Calculations with LDA in CP2K are run on 12 crystals that contain chromium, one after the other, until one has a maximum atomic spin moment of 2.4 μB within 0.1 μB. The density of states near the Fermi level of each candidate is known from earlier calculations:

\begin{tabular}{lrr}
\hline
candidate & structure & DOS within 0.2 eV of the Fermi level (states/eV per atom) \\
\hline
Cr2TeSe & P4mm & 0.83 \\
Cr2SeI2O & Pmm2 & 0.45 \\
CrO2 & P4\_2/mnm & 0.66 \\
CrPTe3 & C2/m & 0.35 \\
Cr2AlCuSe6 & R3 & 0.54 \\
Cr2SeS & P4mm & 0.85 \\
Cr2PIBr2 & Pmm2 & 0.31 \\
CrS2 & CdI2 type & 0.64 \\
Cr2AlCuTe6 & R3 & 0.51 \\
Cr2AsIBr2 & Pmm2 & 0.32 \\
CrSb & NiAs type & 0.55 \\
Cr3TlB4 & Pmmm & 0.67 \\
\hline
\end{tabular}

Earlier results for crystals that contain chromium show that those with a higher density of states near the Fermi level mostly have a smaller maximum atomic spin moment. This guides the choice. CrSb is calculated first. The maximum atomic spin moment is 3.0 μB. The value is above the target, so we pick a higher density of states near the Fermi level. CrS2 has 0.64 states/eV per atom and gives 2.4 μB. That is within the tolerance, so this crystal is the one sought. The search took two runs.